To find which of 16 films with (110) faces that contain tin reaches a work function of 4.27 eV within 0.03 eV, the candidates are calculated one by one with PBE in VASP.

Listed in the following table is the mean nearest-neighbour distance of each candidate, as obtained in earlier calculations.

```
candidate        crystal structure                     film  mean nearest-neighbour distance (Å)
LaAu2Sn(110)               Heusler                    5.1 Å                                3.021
Li2GaPd4Sn(110)                  –   9 Å, Ga at the surface                                2.620
Sn(110)                     I4/mmm                   10.3 Å                                3.208
ZnFeNiSn(110)                 P4mm                    8.6 Å                                2.529
SnSb(110)                   P4/mmm                    8.7 Å                                2.947
In3Sn2(110)                   C2/m                   13.8 Å                                3.079
MgNi2Sn(110)               Heusler                    6.6 Å                                2.593
VCo2Sn(110)                Heusler                    6.4 Å                                2.517
AlCuSn(110)                      –   8 Å, Sn at the surface                                2.508
HfNiSn(110)           half-Heusler                    6.5 Å                                2.592
SnS(110)                 rock salt                   10.1 Å                                2.778
Ni3Sn4(110)                   C2/m                    7.7 Å                                2.558
AlFe2Sn(110)                     –   8 Å, Sn at the surface                                2.564
Mg4SnPb(110)                     –  10 Å, Sn at the surface                                2.940
InAu2Sn2Bi(110)                  –   9 Å, Bi at the surface                                2.908
InAuSn(110)                      –   9 Å, In at the surface                                2.858
```

Earlier results for films with (110) faces that contain tin show that those with a larger mean nearest-neighbour distance mostly have a smaller work function. This guides the choice among the candidates. Starting with Li2GaPd4Sn(110), the calculation gives 4.16 eV. To bring the value up, the next candidate is VCo2Sn(110), whose mean nearest-neighbour distance is smaller at 2.517 Å. The result is 4.45 eV. Drawing a straight line through the last two results places the target near a mean nearest-neighbour distance of 2.581 Å. The closest remaining candidate is HfNiSn(110), with 2.592 Å, which yields 4.29 eV. Since the result is close enough to the target of 4.27 eV, this is the crystal sought, found after three runs.